## A search through crystals that contain bromine for a wanted density

In this section I try to find which of 10 crystals that contain bromine has a density of 4.638 g/cm³ to within 0.080 g/cm³, calculating the density of one candidate after another with PET-OMat-S in UPET. The table below lists the known mean atomic mass of all the candidates.

```
candidate	mean atomic mass (u)
ZnTl2Br4 (P2_1)	113
Cu2SbBr (R-3m)	82
Cs2InBiBr6 (Fm-3m)	107
LiBr (wurtzite)	43
LiCuBrCl (Pm)	46
Cs2MoBr3Cl3 (R3m)	79
InBr (Cmcm)	97
Cs2LiSbI4Br2 (Pm)	106
Rb4CuBiBr3 (P-6m2)	95
SrCa2AsBr3 (P4/mmm)	69
```

For crystals that contain bromine, earlier results indicate that a higher mean atomic mass usually goes together with a higher density. This helped in deciding which candidate to try.

The first calculation was done for Cs2LiSbI4Br2, and the result is 3.887 g/cm³.

This is too low, so the next candidate should have a higher mean atomic mass: ZnTl2Br4, with a mean atomic mass of 113 u, which gives 5.143 g/cm³.

Drawing a straight line through the last two results, the target would be reached at a mean atomic mass of about 110 u, so the nearest remaining candidate, Cs2InBiBr6 (107 u), was calculated next and gives 4.108 g/cm³.

Because none of the untried candidates has a mean atomic mass between 107 u and 113 u, which is where the results and the search rule place the wanted crystal, we stopped after three runs. The closest value belonged to ZnTl2Br4, namely 5.143 g/cm³.